### Searching films that contain selenium for a target ionisation energy

Out of 12 films that contain selenium, we look for one with an ionisation energy of 5.5 eV, within 0.1 eV, and compute the ionisation energy one candidate at a time with HSE06@PBE in GPAW 26.7.0. We take the crystal structures as relaxed beforehand with PBEsol, and compute everything here on top of them.

Earlier calculations tell us the band gap of all the candidates. Let us write them down.

| candidate | crystal structure | film | band gap (eV) |
|---|---|---|---|
| Bi2Se3(001) | Pnma | 11.4 Å | 1.648 |
| MgSe(110) | zinc blende | 12.6 Å | 3.668 |
| CaSeO4(001) | I4_1/a | 8.7 Å | 5.571 |
| GePbSeS(110) | Pmn2_1 | 7.6 Å | 1.050 |
| Pb2SeS(110) | P4/mmm | 12.0 Å | 1.358 |
| PdPtSe4(010) | P2_1/c | 8.9 Å | 0.869 |
| NaBiSeS(11-20) | R3m | 6.1 Å | 1.271 |
| Pb3TeSe2(010) | P2_1/m | 6.6 Å | 0.951 |
| Pb3TeSeS(110) | I4mm | 9.3 Å | 1.106 |
| RuSe2(001) | Pa-3 | 8.9 Å | 1.368 |
| Zn2HgSeS2(100) | Imm2 | 5.9 Å | 2.651 |
| NaBiSe2(11-20) | R3m | 7.4 Å | 2.159 |

If we look at earlier results for films that contain selenium, a larger band gap mostly comes with a higher ionisation energy. We choose the next candidate with that in mind. We begin with NaBiSeS(11-20) and get 5.0 eV. That lands too low. We choose Bi2Se3(001), which has a larger band gap of 1.648 eV, and get 5.8 eV. A straight line through the last two results puts the target at a band gap of about 1.507 eV. Of the crystals left, RuSe2(001) comes nearest, at 1.368 eV, and gives 5.5 eV. This crystal meets 5.5 eV, and we need to look no further.